For ZrN (rock salt), we search for the share of Zr replaced by Hf at which the shear modulus equals 160.3 GPa within 0.5 GPa. All runs use PBEsol in Quantum ESPRESSO 7.5. Only 0, 25, 50, 75 and 100 % are available as settings for the runs.

At 25 %, the first calculation yields 161.8 GPa.

The value is too high. A single run cannot show the direction, so a second run at 0 % follows and gives 159.4 GPa. No available setting meets the tolerance. The neighbours 0 % and 25 % bracket the target 160.3 GPa, and 0 % comes closest with 159.4 GPa. Linear interpolation between them puts the target at about 9 %.